Task: find the thickness of a film with (10-10) faces at which the minimum direct gap of CdTe (wurtzite) reaches 0.994 eV, within 0.030 eV. We answer this with LDA calculations in GPAW 26.7.0. The structures used here come from an earlier relaxation with PBEsol, which is another method. Only the settings 4, 7.9, 11.9 and 15.8 Å can be used for the runs.

The first run is at 7.9 Å. It gives 1.281 eV. Too high. With only one run, the direction is unknown. So we try 11.9 Å next and get 1.115 eV. The last step went the right way, but not far enough. We go further, to 15.8 Å. This gives 0.990 eV. We are close enough to 0.994 eV now, so we stop. In total we made three runs.